## Finding a target mean nearest-neighbour distance among crystals of space group P4/mmm

The aim was to find which of 10 crystals of space group P4/mmm had a mean nearest-neighbour distance of 1.97 Å, within 0.04 Å. The mean nearest-neighbour distance was calculated for one candidate at a time with MS2 in GPAW.

The table below gives the known mean atomic mass of each candidate.

```json
[
  {"candidate": "Na2HI", "mean atomic mass (u)": 43.47},
  {"candidate": "Pb2SeS", "mean atomic mass (u)": 131.36},
  {"candidate": "Al2Ir", "mean atomic mass (u)": 82.06},
  {"candidate": "GaHF2", "mean atomic mass (u)": 27.18},
  {"candidate": "Cs2IBr", "mean atomic mass (u)": 118.16},
  {"candidate": "NbCo2Ir", "mean atomic mass (u)": 100.75},
  {"candidate": "Fe2NiPt", "mean atomic mass (u)": 91.37},
  {"candidate": "ScHF2", "mean atomic mass (u)": 20.99},
  {"candidate": "LiGa6Pd", "mean atomic mass (u)": 66.46},
  {"candidate": "TaCu2Ru", "mean atomic mass (u)": 102.28}
]
```

Earlier results for crystals of space group P4/mmm showed that those with a higher mean atomic mass mostly had a larger mean nearest-neighbour distance. This guided the choice of candidates.

The search began with Na2HI, whose mean nearest-neighbour distance came out as 2.99 Å.

This was too high, so a crystal with a lower mean atomic mass came next: ScHF2, with a mean atomic mass of 20.99 u. It gave 1.98 Å.

With this, the crystal matching 1.97 Å had been found, after two runs.